My question here is simple: what biaxial strain in the (001) plane brings the density of Ti4CN (I-4m2) to 4.846 g/cm³, give or take 0.004 g/cm³? To find out, I ran GFN1-xTB calculations in tblite. Only the following settings could be computed: -1, -0.5, 0, +0.5 and +1 %.

At −1 %, the result is 4.859 g/cm³. So far the value was too high. It is well established that stretching a crystal usually lowers its density, so the next setting to try was −0.5 %, and it gave 4.838 g/cm³. Here the search comes up empty. The results for −1 % and −0.5 %, two neighbouring settings, lie on either side of the target of 4.846 g/cm³, but both fall outside the tolerance. −0.5 % is the closer, giving 4.838 g/cm³, and a straight line between the two reaches the target near −0.69 %.